# A survey of crystals of two elements in pursuit of a target Debye temperature

One at a time, 9 crystals of two elements are examined with r2SCAN in VASP 6.6.1 to find a crystal whose Debye temperature comes to 201.1 K, within 20.0 K.

The candidates are listed below together with their mean atomic mass, which is known beforehand.

```
candidate   structure  mean atomic mass (u)
MoO3           P4/nmm                  36.0
AgPt3      Cu3Au type                 173.3
TiS            I4_1md                  40.0
CaTl3      Cu3Au type                 163.3
NbMo        CsCl type                  94.4
Si3Sn           P-4m2                  50.7
La3Sn      Cu3Au type                 133.9
MoB2         P6_3/mmc                  39.2
SiGe             P3m1                  50.4
```

In crystals of two elements, as earlier calculations show, a higher mean atomic mass mostly coincides with a lower Debye temperature. The search takes this tendency as its guide.

The search starts with MoO3, which gives 577.3 K. The result exceeds the target, and the search turns to a higher mean atomic mass. The choice is La3Sn, at 133.9 u, which yields 194.1 K. La3Sn, with 194.1 K, is the crystal sought, found after two runs.